Calculations with LDA in CP2K 2026.2 were used to find the share of Se replaced by S that brings the volume per atom of SiSe2 (Ibam) to 25.0 Å³ within 0.2 Å³. The computed settings are restricted to 0, 25, 50, 75 and 100 %.

Starting at 0 %, the calculation gives 26.3 Å³. A value that is too high at the very end of the range leaves only the settings on one side to be tried, and the search accordingly moved to 50 %, where the result was 24.6 Å³.

The runs at 0 % and 50 % lie on either side of the target. The intermediate setting 25 % gives 25.6 Å³. The target of 25.0 Å³ lies between the results for the neighbouring settings 25 % and 50 %, but neither is within the tolerance. The closest is 50 %, with 24.6 Å³. Linear interpolation between the two results reaches the target at about 40 %.